### Which of the crystals that contain phosphorus has the wanted volume per atom

Goal: among 14 crystals that contain phosphorus, find one whose volume per atom is 30.03 Å³ within 0.40 Å³. Method: rSCAN calculations in VASP 6.6.1, one candidate after another. The table below lists the mean atomic mass of each candidate, which is already known.

```
candidate   structure  mean atomic mass (u)
AlGa2P3         I-4m2                 43.23
Ag6AsPS6           R3                 67.53
Al3As2P          P3m1                 43.63
InB3P4          P-43m                 33.89
WMoSbAsP2          Cm                 89.74
BPO4              I-4                 17.63
Al5As2P3        I-4m2                 37.77
AlIn2Sb2P       I-4m2                 88.52
AlAsPN           Pmm2                 36.72
AlInP2           P3m1                 50.94
AlP          wurtzite                 28.98
Al4As3P            Cm                 45.46
Al2GaSbP2        Imm2                 51.23
Mg4PbAs2P2     P4/mmm                 57.36
```

For crystals that contain phosphorus, earlier results give a useful rule: when the mean atomic mass is higher, the volume per atom is mostly larger too. The choice below follows this rule.

1. We start with AlInP2, which gives 22.93 Å³.
2. The result is below the target. The next choice is a crystal with a higher mean atomic mass: AlIn2Sb2P, at 88.52 u. It gives 29.92 Å³.

The value is within the tolerance. This crystal is therefore the one sought, and the search ends after two runs.